At which share of Hf replaced by Zr does the mean nearest-neighbour distance of HfS (WC type) come to 2.613 Å, within 0.001 Å? We answer this with MACE-MPA-0 calculations in MACE. At present, runs can be done only at 0, 33.3, 66.7 and 100 %.

We start at 100 % and obtain 2.634 Å.

Since the first run, at an extreme setting, came out too high, settings on only one side are left. Next: 33.3 %, giving 2.613 Å. This is close enough to the target, and the search ends after two runs.